Worked exercise: using PBEsol in VASP 6.6.1, determine the pressure for which the lattice parameter c of Zr2TiGeO8 (Cm) equals 6.5656 Å to within 0.0080 Å. Only the settings 0, 5, 10, 15 and 20 GPa can be computed. Intermediate values are not available.

At 0 GPa the calculation gives 6.8092 Å.

As the current value is too high and pressure usually shortens the lattice parameters, the search moves to 5 GPa. This gives 6.7180 Å.

The straight line through the last pair of points crosses the target at about 13.4 GPa, so the next run is at 15 GPa, the nearest setting. It yields 6.5868 Å.

Since the last step helped without reaching the target, we carry on to 20 GPa and find 6.5457 Å.

The neighbouring settings 15 GPa and 20 GPa give results on either side of the target of 6.5656 Å, and neither is within the tolerance. Of the two, 20 GPa comes closer, with 6.5457 Å. If the result varied linearly between them, the target would be reached at about 17.6 GPa.